## Which pressure gives Li3BiS3 (R3c) the wanted lattice parameter a?

For Li3BiS3 (R3c), the task is to find the pressure at which the lattice parameter a comes to 9.7558 Å, give or take 0.0600 Å. The runs were done with r2SCAN in the unnamed code. One thing to be aware of is that the setting cannot be varied freely. Runs are possible at 0, 5, 10, 15 and 20 GPa and at no other values.

A first run at 0 GPa gives 10.8771 Å. The current result is too high, and pressure usually shortens the lattice parameters. Putting those two together, the next setting to try was 5 GPa. It gave 10.4658 Å.

A linear estimate from the last two runs suggests 13.6 GPa. I ran the nearest available setting, 15 GPa, and got 9.9429 Å. From the last two runs, a linear estimate gives about 18.6 GPa. Taking the nearest available setting, 20 GPa, the result is 9.7540 Å. This is close enough to the target of 9.7558 Å, and the search ends after four runs.